Goal: find the strain along [010] under uniaxial stress at which the minimum direct gap of Zn3SeS2 (C222) is 0.99 eV, give or take 0.01 eV. The calculations are done with PW91 in VASP 6.6.1. Before these calculations, all structures were relaxed with PBE. Only a fixed set of settings is available for runs, namely -2.4, -1.2, 0, +1.2 and +2.4 %.

At 0 %, the first calculation gives 1.03 eV. That is too high, and from one run we cannot tell which way to go, so the second run is at +2.4 %. It gives 0.94 eV. Drawing a straight line through the last two results puts the target near +1.1 %. We run the closest setting, +1.2 %, and get 0.99 eV. With 0.99 eV at +1.2 %, we are within range of 0.99 eV. The search needed three runs.

The table below collects every run from this page, in the order they were made.

```
strain (%)  minimum direct gap (eV)
0                              1.03
2.4                            0.94
1.2                            0.99
```